Finding the biaxial strain in the (11-20) plane that gives Ge3N4 (P31c) the wanted density

We look for the biaxial strain in the (11-20) plane at which Ge3N4 (P31c) has a density of 5.18 g/cm³, within 0.01 g/cm³, and run CHGNet 0.3.0 calculations in the chgnet package to find it. We pick the answer from -1.5, 0, +1.5 and +3 %, because those are the only settings we can run.

The first run, at 0 %, gives 5.10 g/cm³. The current value is too low. Physics tells us that stretching a crystal usually lowers its density. On that basis we pick −1.5 % next and get 5.18 g/cm³. This lies within the tolerance, so the search stops here after two runs.